Looking through crystals that contain molybdenum for the target formation energy

This search covers 11 crystals that contain molybdenum. The aim is a formation energy of −0.469 eV/atom, within 0.100 eV/atom, calculated with PBE in GPAW, one crystal after another. We already have the mean atomic mass of each candidate, listed here:

| candidate | structure | mean atomic mass (u) |
|---|---|---|
| HfNbCo4Mo2Si4 | Pm | 68 |
| W5Mo3N8 | Cm | 82 |
| Ba2ZnMoO6 | Fm-3m | 53 |
| Ti3Mo5CN7 | Cm | 46 |
| NbPd2MoSi2 | Pmn2_1 | 76 |
| MoGeCS | P-6m2 | 53 |
| TaNiWMo | F-43m | 130 |
| Ta2WMo3 | Amm2 | 139 |
| VW2MoSi8 | P2/m | 62 |
| Ba2VMoO6 | P4/mmm | 52 |
| PdMoSi | half-Heusler | 77 |

Among crystals that contain molybdenum, a higher mean atomic mass mostly goes with a higher formation energy, according to earlier results. The search uses this to pick candidates.

Starting candidate PdMoSi. Result: 0.276 eV/atom. Above target, so a lower mean atomic mass is next: Ba2ZnMoO6 (53 u) gives −2.311 eV/atom. We fit a straight line to the last two results and find a mean atomic mass of about 70 u. Among the rest, HfNbCo4Mo2Si4 (68 u) is nearest. It gives −0.649 eV/atom. From the last two results, a straight line places the target at a mean atomic mass of about 70 u. NbPd2MoSi2, with 76 u, lies closest and yields −0.532 eV/atom. The result meets the target of −0.469 eV/atom, so this crystal is the answer.